Control of volume per atom in ZrHfPdPtSi2 (Pmc2_1) by biaxial strain in the (010) plane

Problem: determine the biaxial strain in the (010) plane that gives ZrHfPdPtSi2 (Pmc2_1) a volume per atom of 16.58 Å³ ± 0.01 Å³. Method: CHGNet 0.3.0, as run in the chgnet package. For this question, the available settings are -0.8, 0, +0.8 and +1.6 % only.

At +1.6 %, the starting point, the result is 16.64 Å³. Result so far: too high. Physical basis for the next step: stretching a crystal usually gives it more volume. Next setting: 0 %, giving 16.49 Å³. A straight line through the last two runs reaches the target at about +0.96 %. The nearest available setting is +0.8 %, which gives 16.57 Å³. This is within the tolerance, so the search ends.